## Screening crystals that contain vanadium for a wanted Young's modulus

Among 11 crystals that contain vanadium, one with a Young's modulus of 397.41 GPa (tolerance 10.00 GPa) is sought. Each candidate is calculated in turn with PET-MAD-S 1.6 in UPET.

Known formation energies of the candidates, from earlier calculations:

```
candidate	formation energy (eV/atom)
Nb2VCN2 (P3m1)	-1.03
HfTi2VSi8 (Cm)	-0.48
ZrTi2VC4 (Pmmm)	-0.88
Ta3V2C5 (Immm)	-0.67
Ti3VSi4 (Pm)	-0.71
TiVSi4 (Amm2)	-0.43
NbVRuC (P-6m2)	-0.40
Sc2TaVAl2As2 (Pm)	-0.46
V3GeTe5Se (Fmm2)	-0.22
VWC2 (Pmm2)	-0.30
VInC2 (R3m)	0.54
```

In earlier results for crystals that contain vanadium, formation energies and Young's moduli mostly move in opposite directions, a higher formation energy going with a lower Young's modulus. This guides the choice.

1. For TiVSi4, tried first, the Young's modulus comes out at 239.68 GPa.
2. Too low. Next is ZrTi2VC4, whose formation energy is lower (-0.88 eV/atom). Result: 404.25 GPa.

So this crystal is the one sought.